Using UPET 0.3.1 with PET-OMAD-S, we search for the pressure that gives SnBi2Te4 (I-4m2) a lattice parameter c of 12.221 Å, accepting any result within 0.020 Å of this value. Only the settings 0, 1, 2, 3 and 4 GPa are admissible in the runs, which means that the search proceeds over these values alone.

A first calculation at 2 GPa gives a value of 12.014 Å. As the current result is too low and pressure usually shortens the lattice parameters, the search continues on the side this indicates, with 0 GPa. That run gives 12.232 Å. Since this falls inside the tolerance, the search ends, after two runs in total. If the runs are interpolated, the setting at which the value is exactly 12.221 Å comes to about 0.10 GPa.